### Setting strain along [11-20] under uniaxial stress so that HfTi3AlN3 (P-6m2) has the wanted uniaxial stress

This search concerns HfTi3AlN3 (P-6m2): which strain along [11-20] under uniaxial stress gives a uniaxial stress of -7.17 GPa, within 0.70 GPa? Each run is a PBEsol calculation in VASP. We can only run the calculations at -2, -1, +1 and +2 %.

At +2 %, the first result is 6.68 GPa. So far the result is too high. We know that more stretching needs more tensile stress, so the next run uses -1 %. It gives -3.59 GPa. The linear estimate from the last two runs puts the target near -2.0 %. We run at -2 %, the closest setting available, and get -7.31 GPa. That result is close enough to the target of -7.17 GPa, and we stop after three runs.